The question is which of 13 crystals that contain hafnium reaches an elastic constant C11 of 137 GPa, with a tolerance of 3 GPa. PBE+D3(BJ) calculations in VASP 6.6.1 test one candidate at a time. Each candidate's formation energy is known from earlier calculations and appears in the following table.

| candidate | formation energy (eV/atom) |
|---|---|
| ZrHfS4 (P-3m1) | -1.68 |
| ZrHfSeS3 (P3m1) | -1.59 |
| HfTe2 (CdI2 type) | -0.82 |
| ZrHfSe3S (P3m1) | -1.42 |
| Hf3SeS5 (R3) | -1.64 |
| HfPtSe3S (P3m1) | -0.93 |
| HfTe2 (P6_3mc) | -0.80 |
| ZrHfSn2S8 (P3m1) | -1.10 |
| Hf3SeS5 (P3m1) | -1.64 |
| Hf2Se3S (P3m1) | -1.43 |
| Hf2TeSe3 (P-3m1) | -1.20 |
| HfCdBr6 (R3) | -1.42 |
| HfSn3Se6S2 (P3m1) | -0.66 |

For crystals that contain hafnium, earlier results show that the elastic constant C11 is mostly lower when the formation energy is higher, so the next candidate is chosen with that in mind.

The search starts with ZrHfSe3S, which gives 121 GPa.

That is too low, so a crystal with a lower formation energy comes next: ZrHfSeS3, with -1.59 eV/atom. It gives 136 GPa.

This crystal meets the target within the tolerance, which ends the search.